The question here is at which biaxial strain in the (0001) plane the effective hole mass of MgAl2Se2S2 (R-3m) reaches 0.944 mₑ, within 0.008 mₑ. We answer it with SCAN calculations in VASP 6.6.1. These calculations start from structures that had previously been relaxed with PBE+D3(BJ). The available settings for this search are -2.4, -1.6, -0.8 and 0 %, so the answer has to be taken from these alone.

A first calculation at 0 % gives a value of 1.031 mₑ. With the first run at the extreme setting and its value too high, there is no room to move outward. The search proceeds with -0.8 % and obtains 0.998 mₑ. Based on a linear estimate through the last two runs, the target should lie at about -2.11 %. At -2.4 %, the nearest available setting, the result is 0.926 mₑ. The values at -2.4 % and -0.8 % lie on opposite sides of the target, so -1.6 % is chosen next. The result is 0.964 mₑ. Between -2.4 % and -1.6 % the result passes the target of 0.944 mₑ, but neither of these neighbouring settings lands within the tolerance. The best available result is 0.926 mₑ, from -2.4 %. Linear interpolation places the target at roughly -2.02 %.